**Search among crystals that contain titanium for a target density of states near the Fermi level**

This entry searches 9 crystals that contain titanium for one with a density of states near the Fermi level of 0.468 states/eV per atom, within 0.020 states/eV per atom. Candidates are calculated one by one with PBEsol+SOC in VASP 6.6.1. The calculations use structures relaxed beforehand with r2SCAN.

The table lists the mean atomic mass of all candidates, known beforehand.

| candidate | mean atomic mass (u) |
|---|---|
| HfTiCl6 (Fm-3m) | 54.88 |
| NaTi2O4 (Imm2) | 26.10 |
| TiAl6Mo (Cmmm) | 38.21 |
| KBaTi2O6 (Fm-3m) | 36.82 |
| Ti3MoN4 (Pmmm) | 36.95 |
| TiIr7 (Fm-3m) | 174.18 |
| TiRh7 (Fm-3m) | 96.03 |
| Ti2Sn (P6_3/mmc) | 71.48 |
| TiTaCN (P-6m2) | 63.71 |

Trend for crystals that contain titanium: higher mean atomic mass, mostly higher density of states near the Fermi level. Used to guide the search.

The first candidate is TiAl6Mo. Its density of states near the Fermi level is 0.256 states/eV per atom. That is too low. So the next candidate has a higher mean atomic mass: Ti2Sn, with 71.48 u. It gives 0.645 states/eV per atom. A linear estimate from the last two results gives a mean atomic mass of about 56.34 u. The nearest candidate left is HfTiCl6 (54.88 u). Result: 0.592 states/eV per atom. The search ended without a match after three runs. The results so far and the search rule place the wanted mean atomic mass between 38.21 u and 54.88 u. None of the untried candidates falls in that range. The closest result was that of HfTiCl6, with 0.592 states/eV per atom.